I searched for the strain along [001] under uniaxial stress at which the volume per atom of TiVCN (P4/mmm) comes to 8.93 Å³, with a tolerance of 0.01 Å³, running GFN1-xTB in tblite 0.8.0. Keep in mind that I can only compute at 0, +1, +2 and +3 %.

At 0 % the first calculation gives 8.79 Å³. At this point the value is too low. Since stretching a crystal usually gives it more volume, I moved to +1 %, which gave 8.84 Å³. From a linear estimate on the last two runs, the target should be at about +2.8 %. I went with +3 %, the nearest option, and it gives 8.93 Å³. That falls inside the tolerance, and the search took three runs in total.